Locating a crystal with a set longitudinal speed of sound among crystals that contain tellurium

Among 8 crystals that contain tellurium, one with a longitudinal speed of sound of 3.36 km/s (tolerance 0.03 km/s) is sought. Candidates are calculated one by one using PBE+D3(BJ) in GPAW.

Values of mean atomic mass, available for all candidates, are given in the following table.

```
candidate    structure  mean atomic mass (u)
ZnTe       zinc blende                  96.5
HgTe       zinc blende                 164.1
CdTe          wurtzite                 120.0
MgTe       zinc blende                  76.0
Sb2Te3            R-3m                 125.3
InTe         NiAs type                 121.2
PtTe2        CdI2 type                 150.1
Li5GaTeN2       P4/mmm                  28.9
```

For crystals that contain tellurium, earlier results link a higher mean atomic mass to a mostly lower longitudinal speed of sound. The next candidate is chosen on that basis.

Run 1: Li5GaTeN2, 4.95 km/s. Since the result is above target, Sb2Te3 is chosen for its higher mean atomic mass of 125.3 u. It gives 3.39 km/s. This is the crystal that was looked for, and the search ends.